We run VASP with PBEsol at several values of the biaxial strain in the (111) plane until the strain normal to the plane of AlN (zinc blende) lies within 0.070 % of 0.728 %. Runs are possible only at -2, -1, +1 and +2 %, and the search therefore stays within this set.

Starting at +2 %, we find −0.724 %. So far the value is too low. We know that a crystal that is stretched in a plane usually gets thinner across it. The next run therefore uses +1 % and returns −0.365 %. Drawing a straight line through the last two results, we expect the target at about −2.0 %. The run at −2 %, the nearest setting, yields 0.749 %. The run at −2 % yields 0.749 %, which lies within the tolerance. The search ends after three runs.

The table that follows gives the complete list of runs, ordered as we perform them.

\begin{tabular}{lr}
\hline
strain (\%) & normal strain (\%) \\
\hline
2 & -0.724 \\
1 & -0.365 \\
-2 & 0.749 \\
\hline
\end{tabular}